### Finding the biaxial strain in the (0001) plane that gives VInB2O6 (R-3) the wanted density

The task is to find out at which biaxial strain in the (0001) plane the density of VInB2O6 (R-3) equals 4.806 g/cm³, within 0.010 g/cm³, using calculations with PBE in VASP. For this question, the runs are limited to -2.4, -1.2, 0, +1.2 and +2.4 %. Other settings cannot be computed here.

The first run, at 0 %, gives 4.695 g/cm³.

The value so far is too low. Since stretching a crystal usually lowers its density, the next run uses −2.4 %, and it gives 4.801 g/cm³.

This result is within the tolerance, and we are done after two runs.